# Screening films that contain tin for surface energy

The search looks among 14 films that contain tin for one with a surface energy of 0.55 J/m², within 0.05 J/m². Candidates are calculated one by one with PBEsol in VASP. The table lists the mean nearest-neighbour distance of each candidate from earlier calculations.

\begin{tabular}{lrrr}
\hline
candidate & crystal structure & film & mean nearest-neighbour distance (Å) \\
\hline
CoAg2Sn2(11-20) & P-6m2 & 4.4 Å & 2.642 \\
InAgSn(11-20) & P3m1 & 6.7 Å & 2.796 \\
VSnO4(100) & Cmmm & 9.7 Å & 1.908 \\
Cs2SnCl6(110) & Fm-3m & 3.7 Å & 2.669 \\
ZnSnTeC(11-20) & R3m & 7.6 Å & 2.171 \\
MgSnO3(0001) & R-3 & 4.7 Å & 1.938 \\
ZrNiSn(110) & half-Heusler & 6.4 Å & 2.560 \\
MnNi2Sn(110) & Heusler & 8.4 Å & 2.504 \\
NaSnN(11-20) & P6\_3mc & 6.6 Å & 2.151 \\
PdSn(100) & Pnma & 9.1 Å & 2.667 \\
MgSnN2(11-20) & P3m1 & 6.8 Å & 2.010 \\
SnSb(001) & rock salt & 6.1 Å & 2.915 \\
Mg2AgSn2(001) & I4\_1/amd & 15.7 Å & 2.800 \\
Li2SnPb(110) & Heusler & 9.9 Å & 2.993 \\
\hline
\end{tabular}

For films that contain tin, earlier results link the mean nearest-neighbour distance to the surface energy: where the mean nearest-neighbour distance is larger, the surface energy is mostly lower. The choice of candidates follows this. For MnNi2Sn(110), the first candidate, the surface energy comes out as 1.48 J/m². The result exceeds the target. Li2SnPb(110), whose mean nearest-neighbour distance is larger at 2.993 Å, follows and gives 0.53 J/m². This is the crystal that was looked for, and the search ends.